Which of 12 crystals that contain aluminium has a minimum direct gap of 0.8 eV, to within 0.1 eV? I answer it with r2SCAN in VASP 6.6.1, one candidate after another.

The volume per atom of each candidate is known from earlier calculations and appears in the table below.

```
candidate           volume per atom (Å³)
BaZrAl2O6 (P2_1/c)                 13.66
AlAs (wurtzite)                    22.87
AlGaAg2S4 (I-4)                    21.32
AlGaIn2Sb3As (Cm)                  30.37
AlInO3 (I4/mcm)                     9.87
Al5GaSb2P4 (Cm)                    23.12
Al3InAs2P2 (P-4m2)                 22.86
AlIn6As6P (Cm)                     27.16
AlCuSeS (R3m)                      20.17
LaAlSe3 (R-3c)                     23.93
Al2InSbAs2 (Imm2)                  26.66
Al2Ga3As5 (R3m)                    22.82
```

I let earlier results for crystals that contain aluminium guide the choice. In those, the minimum direct gap is mostly smaller where the volume per atom is larger. I start with Al2Ga3As5, which gives 1.3 eV. The value is too high. Next is LaAlSe3, with a larger volume per atom of 23.93 Å³, and it gives 1.0 eV. Too high, so I move to a larger volume per atom. Al2InSbAs2 has 26.66 Å³ and comes out at 0.9 eV. This lies within the tolerance, so the search ends with this crystal after three runs.